We searched for the share of Ni replaced by Pd at which the lattice parameter a of FeNi2Pt (Cmmm) equals 5.1495 Å to within 0.0030 Å. All runs used PBEsol as implemented in the unnamed plane-wave code. No setting other than 0, 6.25, 12.5 and 25 % is accessible to the calculations.

A first calculation at 6.25 % yielded 5.1379 Å. Since one run alone gives no direction and the value was too low, a second run followed at 25 %. It yielded 5.1706 Å. The last two runs define a straight line that meets the target at roughly 12.9 %. The nearest setting we could use was 12.5 %, and it gave 5.1508 Å. This meets the tolerance. In total, the search required three runs.